Biaxial strain in the (0001) plane as a control on the volume per atom of MoSeS (R3m)

This search targets a volume per atom of 18.64 Å³, within 0.05 Å³, for MoSeS (R3m). The variable is the biaxial strain in the (0001) plane, and PBE+D3(BJ) calculations in VASP supply each value. Only the settings -2, -1, 0, +1 and +2 % enter the calculations, so the answer must come from among them.

A first run at 0 % returns 18.38 Å³. The current result is too low, and stretching a crystal usually gives it more volume. The next run therefore uses +2 % and yields 18.91 Å³. A straight line through the last two runs reaches the target at about +1.0 %. The nearest available setting is +1 %, and it gives 18.65 Å³. The value now falls within the tolerance, which ends the search after three runs.

All of these runs appear in the following table, in the order in which they were carried out.

| strain (%) | volume per atom (Å³) |
|---|---|
| 0 | 18.38 |
| 2 | 18.91 |
| 1 | 18.65 |